To determine which of 13 crystals that contain lead has a band gap of 1.384 eV (tolerance 0.090 eV), successive PBE calculations were performed in CP2K 2026.2, one candidate at a time.

Values of mean nearest-neighbour distance for each candidate, taken from earlier calculations, are listed below.

| candidate | mean nearest-neighbour distance (Å) |
|---|---|
| SiPbB2O6 (R-3) | 1.55 |
| Pb6Te5Se (P2/m) | 3.22 |
| Ti2SnPbO6 (P4/mmm) | 2.14 |
| BaSrTiPbO6 (Cm) | 2.13 |
| HgPb2TeS2 (I4mm) | 2.83 |
| Ag2Pb (antifluorite) | 2.93 |
| HfMoPbO6 (F-43m) | 2.05 |
| Ge3Pb (C2/m) | 2.58 |
| InPt5Pb (P4/mmm) | 2.85 |
| ZrSnPb2O6 (I4/m) | 2.22 |
| HfPbSO2 (P4/mmm) | 2.34 |
| TiSiPb2O6 (Fm-3m) | 2.04 |
| CdPbSe2 (R3m) | 2.77 |

In previous work on crystals that contain lead, crystals with a larger mean nearest-neighbour distance were found for the most part to have a smaller band gap. This observation informed the order in which candidates were examined. For the first candidate, SiPbB2O6, the calculation gave 4.385 eV. The result lies above the target. The next candidate, CdPbSe2, has a larger mean nearest-neighbour distance (2.77 Å) and gave 1.090 eV. Linear estimation from the two most recent results points to a mean nearest-neighbour distance of about 2.66 Å. Among the remaining crystals, Ge3Pb, with 2.58 Å, is closest and gave 0.000 eV. Against expectation, Ge3Pb took the value further from the target. The mean nearest-neighbour distance therefore does not determine the outcome on its own, and the search proceeded. To raise the value, a candidate with a smaller mean nearest-neighbour distance was selected. TiSiPb2O6, with 2.04 Å, gave 1.583 eV. A linear estimate based on the two latest results puts the target near a mean nearest-neighbour distance of 2.11 Å. The nearest remaining candidate is BaSrTiPbO6, with 2.13 Å, which yielded 1.338 eV. This crystal thus satisfies the target of 1.384 eV and concludes the search.